Pressure needed for a given lattice parameter c in TaNb2VN4 (Pmm2)

We look for the pressure that brings the lattice parameter c of TaNb2VN4 (Pmm2) to 5.0096 Å, within 0.0020 Å, using LAK calculations in VASP. The accessible settings are limited to 0, 3, 6 and 9 GPa.

A first run at 0 GPa yields 5.0589 Å. The result so far is too high. As pressure usually shortens the lattice parameters, the search moves to 3 GPa, which yields 5.0419 Å. A straight line through the last two runs reaches the target at about 8.7 GPa. The nearest available setting is 9 GPa, which gives 5.0103 Å. The target 5.0096 Å is met within the tolerance, and the search ends.